Which of 9 crystals that contain germanium has a formation energy of -2.3922 eV/atom, within 0.1000 eV/atom? The formation energy is calculated with PBE in VASP, one candidate at a time.

In the following table, the volume per atom known from earlier calculations is shown for each candidate.

| candidate | structure | volume per atom (Å³) |
|---|---|---|
| CoNi2Ge6 | I4/mmm | 15.6 |
| LuCr6Ge6 | P6/mmm | 14.3 |
| BaSrGe2S6 | P-6m2 | 23.6 |
| ScInSiGeO7 | P1 | 12.6 |
| Pd6SiGe2 | P-6 | 15.2 |
| TiIr6SiGe5 | P-6m2 | 15.8 |
| Hf3GeO8 | P-4m2 | 11.1 |
| Ba3Mn4Ge16 | I4/mmm | 21.1 |
| LaYGeO4 | I4mm | 15.4 |

Earlier results for crystals that contain germanium show that a larger volume per atom mostly goes with a higher formation energy. This is used to guide the choice of candidates.

The search is begun with Pd6SiGe2, for which -0.5746 eV/atom is obtained. As the value lies above the target, Hf3GeO8 is selected, having a smaller volume per atom of 11.1 Å³. It gives -2.9111 eV/atom. By a straight line through the last two points, the target lies near a volume per atom of 12.0 Å³. ScInSiGeO7, with 12.6 Å³, comes closest and gives -2.3896 eV/atom. This crystal is accordingly taken as the one that was looked for, and no further crystals are examined.